We seek a crystal with a transverse speed of sound of 3.436 km/s, within 0.100 km/s, among 14 crystals that contain niobium. Each candidate is calculated in turn with PBE, using SIESTA.

For each candidate, earlier calculations provide the mean nearest-neighbour distance. They are summarised below.

```
candidate         structure  mean nearest-neighbour distance (Å)
Ba2NbAlO6             Fm-3m                                 2.17
NbAlO4               I4_1/a                                 1.84
Na2TaNbO6            P4/mmm                                 2.15
Ba2YNbO6              Fm-3m                                 2.24
KNbO3      cubic perovskite                                 2.18
NbAlRu2             Heusler                                 2.68
TiNbRu2             Heusler                                 2.72
Ta3Nb                 Fm-3m                                 2.87
NbAlO4                 Cmmm                                 1.96
NbMo              CsCl type                                 2.80
Ba2LaNbO6              C2/m                                 2.20
NbV               CsCl type                                 2.75
Ba2ScNbO6             Fm-3m                                 2.21
NbW3                  Fm-3m                                 2.78
```

In crystals that contain niobium, the transverse speed of sound and the mean nearest-neighbour distance have mostly varied in opposite directions in earlier results. The search relies on this tendency when choosing candidates.

The calculation begins with Ba2NbAlO6 and yields 4.002 km/s. This result is too high. A crystal with a larger mean nearest-neighbour distance is taken next. This is Ba2YNbO6, with a mean nearest-neighbour distance of 2.24 Å, and it gives 3.668 km/s. Since the result is too high, a candidate with a larger mean nearest-neighbour distance is chosen. NbAlRu2 has a mean nearest-neighbour distance of 2.68 Å and gives 3.634 km/s. Too high a value calls for a larger mean nearest-neighbour distance. The candidate NbV, with 2.75 Å, is calculated next and gives 1.814 km/s. A straight line through the last two results puts the target at a mean nearest-neighbour distance of about 2.69 Å. Of the remaining candidates, TiNbRu2 comes nearest, with 2.72 Å. It gives 2.702 km/s. The search ends without a match. The results so far and the rule that guided the search put the mean nearest-neighbour distance of the wanted crystal between 2.68 Å and 2.72 Å. None of the untried candidates falls in that range. The closest result was that of NbAlRu2, at 3.634 km/s.